# Strain along [001] under uniaxial stress as a control on the uniaxial stress of FeNiPdPt (Pmmm)

We want the uniaxial stress of FeNiPdPt (Pmmm) at 2.7 GPa, within 0.3 GPa. Calculations with PBE in GPAW tell us which strain along [001] under uniaxial stress achieves this. We treat the settings as a discrete list: -2, -1, +1 and +2 %. A run at any value outside this list is not possible.

At +1 %, our first run yields 1.7 GPa.

The value so far is too low. Since more stretching needs more tensile stress, we move to +2 %, which gives 3.3 GPa.

Settings +1 % and +2 % are neighbours, and their results bracket 2.7 GPa. Neither result is close enough. We report +2 % as the closest, at 3.3 GPa, and a linear interpolation puts the target near +1.6 %.